We search 11 crystals of space group I4/mmm that contain oxygen for a maximum zone-centre phonon frequency without LO shift of 595 cm⁻¹, allowing 20 cm⁻¹. One candidate at a time is calculated with MACE-MPA-0 in MACE.

Previous calculations supply the mean nearest-neighbour distance for all candidates. They are collected in the following table.

| candidate | mean nearest-neighbour distance (Å) |
|---|---|
| CsO2 | 1.875 |
| Al2SeO2 | 2.132 |
| SrO2 | 1.872 |
| Rb2Li2Br2O | 2.625 |
| Zr3Ti2O10 | 2.166 |
| BaO2 | 1.890 |
| Ca4ZnO5 | 2.271 |
| Ba2La2CuO6 | 2.249 |
| CaO2 | 1.829 |
| Zr4GeO10 | 2.206 |
| Sr5Se4O | 2.881 |

Earlier results for crystals of space group I4/mmm that contain oxygen show that those with a larger mean nearest-neighbour distance mostly have a lower maximum zone-centre phonon frequency without LO shift. This guides the choice of the next candidate.

The calculation for Sr5Se4O, the first candidate, gives 356 cm⁻¹.

The value falls short of the target. A crystal with a smaller mean nearest-neighbour distance is next, Rb2Li2Br2O with 2.625 Å, and it gives 404 cm⁻¹.

The result is too low. With a smaller mean nearest-neighbour distance of 2.271 Å, Ca4ZnO5 is next and gives 589 cm⁻¹.

After three runs, Ca4ZnO5 gives 589 cm⁻¹ and meets the target.